For Al2AsP (Cm), which biaxial strain in the (001) plane brings the in-plane stress to 1.49 GPa, within 0.30 GPa? We calculate it with PET-OMat-S, using UPET. Any run has to use one of -1.6, -0.8, +0.8 and +1.6 %. Settings in between are not available.

We start at -1.6 % and get -2.77 GPa. The value so far is too low. Since more stretching needs more tensile stress, the next setting to try is +0.8 %, and it gives 1.32 GPa. That lands within the tolerance around the target 1.49 GPa, and we stop.